## The volume per atom of HgS (wurtzite) as a function of strain along [11-20] under uniaxial stress

For HgS (wurtzite), the volume per atom depends on the strain along [11-20] under uniaxial stress. We look for the setting that gives 26.01 Å³, within 0.01 Å³, using PET-MAD-S 1.6 in UPET. The choice is restricted. Runs are possible at -3.6, -2.4, -1.2 and 0 %, and not at values in between.

The first run, at 0 %, gives 26.18 Å³.

Here the result is too high. Since stretching a crystal usually gives it more volume, we can tell where to look rather than guess. The next run uses -2.4 %, and it yields 26.01 Å³.

This meets the target of 26.01 Å³ within the tolerance. The search took two runs.